**Identifying, among crystals that contain iodine, a crystal with a specified formation energy**

To find a crystal with a formation energy of -0.5325 eV/atom, within 0.0800 eV/atom, among 15 crystals that contain iodine, the candidates are calculated successively with rev-vdW-DF2 in CP2K 2026.2.

Known values of the mean atomic mass for all candidates are collected in the table below.

| candidate | structure | mean atomic mass (u) |
|---|---|---|
| Ag2PbSbI | P3m1 | 134.3 |
| ScI2 | fluorite | 99.6 |
| Au2ICl | P4mm | 139.1 |
| Bi2Se2IBr | Pmn2_1 | 130.5 |
| Cs3RbI4 | Im-3m | 124.0 |
| Cs2PdI2Br4 | I4/mmm | 105.1 |
| RbLi3I4 | Pm-3m | 76.7 |
| WMoSb2I2 | P-6m2 | 129.5 |
| CsNaPdI2Br4 | I-4m2 | 92.9 |
| ScNbI2N2 | P-6m2 | 69.9 |
| Hg2ICl | I4mm | 140.9 |
| CsRbPdIBr5 | Imm2 | 94.6 |
| BiSeI | Pnma | 138.3 |
| HgSbI2N | Amm2 | 118.0 |
| ScI3 | P-31m | 106.4 |

Earlier results for crystals that contain iodine show that those with a higher mean atomic mass mostly have a higher formation energy, and this guides the choice of candidates.

The search begins with ScI3, whose formation energy is calculated to be -1.6160 eV/atom. To raise the result, the search moves to a higher mean atomic mass, selecting Hg2ICl (140.9 u). The value obtained is -0.5279 eV/atom. With this value, the crystal meets the target of -0.5325 eV/atom and the search is complete after two runs.